## Searching crystals that contain sodium for a given elastic constant C44

I ask which of 9 crystals that contain sodium has an elastic constant C44 of 32 GPa, within 1 GPa, and calculate the elastic constant C44 for one candidate at a time with MACE-MPA-0 in MACE. The volume per atom of each candidate is known from earlier calculations and is listed below.

```
candidate,structure,volume per atom (Å³)
NaNbO3,R-3,13.52
Na2O,Pn-3m,21.12
NaLaTi2O6,P4/mmm,11.96
KNaH2,P4/mmm,18.70
Na2SO,P31m,17.94
NaNdTa2O6,Fm-3m,12.94
Na3AgO2,R-3c,16.34
NaPd2O3,R-3m,15.21
Na6S5O,P3,22.65
```

The choice is guided by a trend seen earlier for crystals that contain sodium. Where the volume per atom is larger, the elastic constant C44 is mostly lower.

1. NaPd2O3 comes first and gives 4 GPa.
2. The value falls short of the target. Next comes NaNdTa2O6, with a smaller volume per atom of 12.94 Å³, and it gives 32 GPa.

This is the crystal I was looking for.